Locating a given elastic constant C33 among crystals of space group P4/nmm

The question addressed was which of 11 crystals of space group P4/nmm would have an elastic constant C33 of 423.71 GPa with a tolerance of 10.00 GPa. Calculations with MACE-MPA-0 in MACE 0.3.16 were performed on one candidate at a time. Values of the volume per atom for each candidate were available from earlier calculations and are listed in the following table.

```
candidate  volume per atom (Å³)
ZrSnTe                    24.44
NbWC                      13.28
WO3                       14.46
ZrSiS                     16.81
HfTiC2                    11.55
ZrSiSe                    18.57
Cu2Ag3                    15.66
NaGaSi                    20.92
ZrSiO                     13.35
LaCrSi                    21.04
Al4CoNi                   15.05
```

For crystals of space group P4/nmm, previous results indicated that the volume per atom and the elastic constant C33 mostly moved in opposite directions, those with a larger volume per atom having a lower elastic constant C33. This informed the selection. Al4CoNi was calculated first, and its elastic constant C33 was found to be 169.61 GPa. Being too low, the result led to the choice of HfTiC2, a crystal with a smaller volume per atom of 11.55 Å³, which yielded 544.96 GPa. By a linear estimate from the two latest results, the target corresponds to a volume per atom of about 12.68 Å³. The closest remaining candidate, NbWC at 13.28 Å³, yielded 464.37 GPa. A straight line through the last two results put the target at a volume per atom of about 14.15 Å³. Of the candidates left, WO3 came nearest, at 14.46 Å³, and it gave 235.56 GPa. A linear estimate based on the last two results gave a volume per atom of about 13.49 Å³. The candidate ZrSiO, with 13.35 Å³, was closest and resulted in 429.33 GPa. The value agreed with the target of 423.71 GPa, so this crystal was taken as the one sought.